# TiVO4 (I-4m2): pressure needed for a given mean nearest-neighbour distance

Target: a mean nearest-neighbour distance of 1.891 Å (within 0.002 Å) for TiVO4 (I-4m2). The pressure is varied and each setting is calculated with PBEsol in VASP 6.6.1. The answer is limited to the computed settings, which are 0, 4, 8, 12 and 16 GPa.

The search begins at 0 GPa with a result of 1.910 Å. The last result is too high. As pressure usually brings the atoms closer together, the next candidate is 8 GPa, whose run gives 1.891 Å. With this run the target of 1.891 Å is reached within the tolerance, after two runs in all.